Using G0W0@PBE in VASP, we calculate the band gap of 14 crystals that contain sulfur one at a time until one reaches 3.207 eV, within 0.100 eV. Structural relaxation had been carried out beforehand with PBE, and these structures were used without change. For every candidate, the mean atomic mass is known in advance and is given in the following table.

| candidate | mean atomic mass (u) |
|---|---|
| Tl3AsS3 (R3m) | 112 |
| B2TeS2 (I4_1md) | 43 |
| Tl3SbS4 (I-43m) | 108 |
| CsLiSO (P3m1) | 47 |
| Ga2HgS4 (P-42m) | 67 |
| SiGeS4 (I-4) | 38 |
| MgS (P6_3mc) | 28 |
| ScAlGaInS6 (R3) | 45 |
| ZrHf3S8 (P-4m2) | 74 |
| In3SbS4 (I-43m) | 74 |
| Li2H2SO (Pm) | 11 |
| K3SI (R3) | 55 |
| ZrPbS3 (P4mm) | 79 |
| Hf2As2S (P-3m1) | 108 |

Earlier results for crystals that contain sulfur show that those with a higher mean atomic mass mostly have a smaller band gap. This trend guides the choice among the candidates. The search starts with ZrPbS3, whose band gap is found to be 1.668 eV. As the value is too low, the next candidate should have a lower mean atomic mass. For SiGeS4, with 38 u, the calculation gives 3.874 eV. From a linear estimate based on the last two results, the target should lie at a mean atomic mass near 50 u. The nearest remaining candidate, CsLiSO at 47 u, gives 2.439 eV. Fitting a straight line to the last two results places the target at a mean atomic mass of about 42 u. Among those left, B2TeS2 with 43 u comes closest, and the calculation returns 2.818 eV. Taken together, the results so far and the rule that guided the search place the wanted crystal at a mean atomic mass between 38 u and 43 u. None of the untried candidates falls in that range, so the search ends here without a match. The closest result came from B2TeS2, with 2.818 eV.